Among 8 sheets that contain sulfur, we look for one with an interlayer binding energy of 0.203 J/m², to within 0.005 J/m². Calculations use LDA in VASP, one candidate per run.

From earlier calculations, the layer spacing of each candidate is already known:

| candidate | form | layer spacing (Å) |
|---|---|---|
| WSeS | parallel, S over Se | 6.967 |
| MoTeS | turned 180°, S over Te | 7.136 |
| GaInS2 | turned 180°, S over a hollow | 7.745 |
| ZrSeS | parallel, Se over Se | 5.818 |
| NbSeS | parallel, Se over a hollow | 6.027 |
| WS2 | turned 180°, S over W | 6.083 |
| ZrS2 | parallel, S over a deeper S | 5.656 |
| SnS2 | turned 180°, S over a deeper S | 5.725 |

Earlier results for sheets that contain sulfur show that those with a larger layer spacing mostly have a lower interlayer binding energy. We use this to guide the choice.

The calculation for GaInS2, our first candidate, gives an interlayer binding energy of 0.144 J/m². The result is below the target, which points to a crystal with a smaller layer spacing. For MoTeS, with a layer spacing of 7.136 Å, the value obtained is 0.104 J/m². MoTeS does not follow the rule of thumb: its result lies further from the target. Other things besides the layer spacing matter, and the search continues. Because the result is too low, WS2 is calculated next. Its layer spacing of 6.083 Å is smaller, and it yields 0.205 J/m². This crystal meets the target, and the search ends after three runs.